For RuO4 (P-43n), we searched for the pressure at which the minimum direct gap equals 2.39 eV to within 0.01 eV, using rev-vdW-DF2 as implemented in CP2K. The crystal structures used here had been relaxed beforehand with r2SCAN+D3(BJ). The setting can take only the values 0, 0.5, 1 and 2 GPa, and no other values were available for the calculations.

At 0.5 GPa, the first calculation yields 2.35 eV. The result is too low, but with only one point the direction of change is unknown. A second run at 1 GPa gives 2.32 eV.

Fitting a straight line to the last two points gives an estimate of about -0.17 GPa. The next run is at the nearest available setting, 0 GPa, and gives 2.39 eV. That result lies within the tolerance, so the search stops after three runs.

To make the procedure easier to follow, the runs described above are listed here in the order they were made.

| pressure (GPa) | minimum direct gap (eV) |
|---|---|
| 0.5 | 2.35 |
| 1 | 2.32 |
| 0 | 2.39 |